The aim is to identify one of 15 crystals of three elements with a Debye temperature of 521.2 K, accurate to 10.0 K, and PET-MAD-S 1.6 calculations in UPET 0.3.1 are carried out candidate by candidate.

The volume per atom of each candidate is known from earlier calculations and is listed in the following table.

```
candidate     structure  volume per atom (Å³)
Sr3SbN            Pm-3m                 27.76
HfAuGe           I4/mmm                 18.04
Nb6BiSb            Pm-3                 18.87
ZrWN             P4/nmm                 14.16
TiAl2W           P4/mmm                 15.57
YAl2N3            P-3m1                 10.32
NbWC             P4/nmm                 13.07
HfZnF6              R-3                 14.35
YInN2            P4/mmm                 13.74
InSiP               R3m                 23.73
AlCuRu     half-Heusler                 14.84
Nb6AlIn            Pm-3                 18.18
In2AsN            P-4m2                 21.29
Ta3NbC4           Pm-3m                 11.14
Ga2In3N5           C2/m                 11.36
```

The choice of candidates was guided by earlier results for crystals of three elements, in which a larger volume per atom is mostly accompanied by a lower Debye temperature.

The search starts with ZrWN, for which the calculation gives 345.6 K. Since the target is undershot, the next candidate is YAl2N3, whose volume per atom is smaller at 10.32 Å³, and it returns 792.4 K. The linear estimate points to a volume per atom of about 12.65 Å³, and among the crystals still available NbWC, at 13.07 Å³, lies closest. It gives 464.5 K. As the result falls short of the target, the search turns to a crystal with a smaller volume per atom, namely Ga2In3N5 (11.36 Å³), and obtains 517.7 K. At 517.7 K, Ga2In3N5 meets the target, completing the search in four runs.